## Screening films with (11-20) faces that contain arsenic for a given work function

The aim is to find which of 14 films with (11-20) faces that contain arsenic has a work function of 3.3 eV, within 0.1 eV. The work function is calculated with PBEsol in VASP, one candidate at a time. Earlier calculations give the mean nearest-neighbour distance of each candidate, as listed in the following table.

| candidate | crystal structure | film | mean nearest-neighbour distance (Å) |
|---|---|---|---|
| B3SbAs2(11-20) | P3m1 | 5.2 Å | 2.0677 |
| CaAgAs(11-20) | P6_3/mmc | 6.6 Å | 2.6921 |
| SbAs(11-20) | R3m | 18.3 Å | 2.6610 |
| Ga3Sb2As(11-20) | P3m1 | 6.3 Å | 2.5491 |
| Al2Ga4As3N3(11-20) | – | 8 Å, N at the surface | 1.9672 |
| PtAs(11-20) | NiAs type | 3.9 Å | 2.4809 |
| FeNiAs2(11-20) | – | 7 Å, Fe at the surface | 2.3400 |
| Al3GaBiAs3(11-20) | R3m | 6.2 Å | 2.4886 |
| CdSnAs2(11-20) | R-3m | 8.0 Å | 2.7093 |
| EuZn2AsP(11-20) | P3m1 | 6.1 Å | 2.5019 |
| Ni2AsP(11-20) | P-6m2 | 3.5 Å | 2.2157 |
| BaPdAs(11-20) | P-6m2 | 8.6 Å | 2.7120 |
| NiAs(11-20) | NiAs type | 7.2 Å | 2.3272 |
| Ni2BiAs(11-20) | P-6m2 | 5.7 Å | 2.4187 |

For films with (11-20) faces that contain arsenic, earlier results show a general trend: where the mean nearest-neighbour distance is larger, the work function is mostly smaller. This trend guides the choice.

The first candidate is Ga3Sb2As(11-20), whose work function comes out as 4.7 eV. Because the last result is too high, the search moves to a crystal with a larger mean nearest-neighbour distance, namely BaPdAs(11-20) (2.7120 Å). The result is 3.3 eV. This crystal meets the target of 3.3 eV within the tolerance, and the search ends after two runs.